Among 12 films that contain copper, a crystal with a work function of 4.610 eV, within 0.030 eV, was sought. Candidates were calculated one after another with PBEsol in GPAW. Earlier calculations had provided the mean nearest-neighbour distance for every candidate. These values are given in the following table.

```
candidate       crystal structure                     film  mean nearest-neighbour distance (Å)
Ni2Cu5(001)                  C2/m                   14.9 Å                                2.465
Co3Cu2(001)                     –   9 Å, Cu at the surface                                2.451
Al4CuRh(100)                 I422                   12.0 Å                                2.498
Ga6Cu5Pt4(110)                  –  10 Å, Pt at the surface                                2.450
CoCu(0001)                      –   8 Å, Cu at the surface                                2.419
Al3InCu2(110)                Fmm2                    6.5 Å                                2.536
CuRu(10-10)                  R-3m                    6.0 Å                                2.517
Al5Cu3Ir(010)                Imm2                    6.5 Å                                2.522
CuSn(10-10)             NiAs type                   14.2 Å                                2.564
CoCu2(111)               fluorite                   12.5 Å                                2.324
Ga6Co4Cu5(110)                  –  10 Å, Co at the surface                                2.363
Cu2AuSn(10-10)                  –   7 Å, Au at the surface                                2.517
```

Earlier results for films that contain copper showed that those with a larger mean nearest-neighbour distance mostly had a smaller work function, and this guided the choice of candidates. The search began with CuRu(10-10), which gave 4.777 eV. As the result lay above the target, CuSn(10-10) was taken next for its larger mean nearest-neighbour distance of 2.564 Å, and it gave 4.359 eV. A straight line through the last two results gave about 2.536 Å for the mean nearest-neighbour distance at the target. The candidate left closest to this was Al3InCu2(110), at 2.536 Å, and it gave 4.446 eV. As the result lay below the target, Al5Cu3Ir(010) was taken next for its smaller mean nearest-neighbour distance of 2.522 Å, and it gave 4.608 eV. It was thus the crystal the search had aimed at, and no further candidates were examined.